# Finding the share of Ni replaced by Au that gives NiO (rock salt) a chosen lattice parameter a

At which share of Ni replaced by Au does the lattice parameter a of NiO (rock salt) reach 4.2241 Å, to within 0.0040 Å? Calculations with PET-OMat-S in UPET 0.3.1 answer this. Runs are possible only at 0, 3.7, 6.25 and 12.5 %.

The search begins at 6.25 %, which gives 4.2650 Å. The value is above the target. With only one run the direction is unclear, so 0 % is tried next, giving 4.2256 Å. This lies close enough to the target of 4.2241 Å, and the search stops after two runs.